### Finding the biaxial strain in the (0001) plane that gives GeSb2Te4 (R-3m) a chosen density

At which biaxial strain in the (0001) plane does the density of GeSb2Te4 (R-3m) come to 6.676 g/cm³? The tolerance is 0.006 g/cm³. To answer this, I ran PBEsol calculations in VASP 6.6.1. Runs are possible only at the following settings: 0, +1.5, +3 and +4.5 %.

A first run is made at 0 %. It gives 6.793 g/cm³.
So far the result is too high. Since stretching a crystal usually lowers its density, the next setting should be +3 %. The run with +3 % gives 6.707 g/cm³.
I drew a straight line through the last two results. It meets the target at about +4.1 %. The nearest setting is +4.5 %, which gives 6.680 g/cm³.
This value is close enough to 6.676 g/cm³. No further runs are needed.